Searching among crystals of space group I4mm that contain nickel for a target Young's modulus

Which of 11 crystals of space group I4mm that contain nickel has a Young's modulus of 123.1 GPa, within 3.0 GPa? The Young's modulus is calculated for one candidate at a time with PET-OMat-S in UPET.

As a starting point, the table below gives the volume per atom of each candidate, taken from earlier calculations.

```
candidate,volume per atom (Å³)
NiCu2AuSn2,16.89
CoNiRuSi6,13.79
Nb3ZnNi,16.14
AlNiAg,14.08
Al3NiRu,13.32
LaAl3Ni,19.33
Cs2NiBrCl5,32.25
Al4CoNiPt2,13.42
Fe2Co3Ni2,11.08
CoNiPtSi6,14.05
FeCoNi,11.12
```

In crystals of space group I4mm that contain nickel, as earlier results show, those with a larger volume per atom mostly have a lower Young's modulus. The search is directed accordingly.

The first candidate is AlNiAg, with a Young's modulus of 113.2 GPa.

Because this is too low, the search moves to Al3NiRu, a crystal with a smaller volume per atom of 13.32 Å³. Its result is 226.5 GPa.

Since the result is too high, the next candidate should have a larger volume per atom. We choose CoNiPtSi6, with 14.05 Å³, and obtain 114.7 GPa.

This is too low, so a crystal with a smaller volume per atom comes next: Al4CoNiPt2, whose volume per atom is 13.42 Å³. It gives 132.4 GPa.

Because this is too high, the search moves to CoNiRuSi6, a crystal with a larger volume per atom of 13.79 Å³. Its result is 124.4 GPa.

This crystal matches the target of 123.1 GPa within the tolerance and is the one that was looked for.